I go through 9 crystals that contain strontium one by one, calculating the band gap with PBE in GPAW, until one is within 0.200 eV of 4.273 eV.

I collect the volume per atom of each candidate from earlier calculations in the table below.

| candidate | structure | volume per atom (Å³) |
|---|---|---|
| Na2Sr6BiSbO12 | R-3 | 15.4 |
| K5Sr2As3 | I4/mmm | 36.8 |
| Ba2SrHfTi2O9 | Cmmm | 13.5 |
| BaSrTi2O6 | R3m | 12.9 |
| Sr2HfGeO6 | Fm-3m | 12.8 |
| Sr2ZrSi2O8 | P4bm | 14.9 |
| SrSi2 | I4_1/amd | 23.1 |
| SrTiNi2Sb2 | R3m | 21.6 |
| SrCaTiSnO6 | Pmmm | 12.8 |

In earlier results for crystals that contain strontium, volumes per atom and band gaps mostly move in opposite directions, a larger volume per atom with a smaller band gap. That guides which candidate I try.

First candidate: Na2Sr6BiSbO12. Its band gap comes out as 2.103 eV. Too low. I switch to a smaller volume per atom, choosing Sr2HfGeO6 at 12.8 Å³: 4.136 eV. This is the crystal I was looking for, and the search ends after two runs.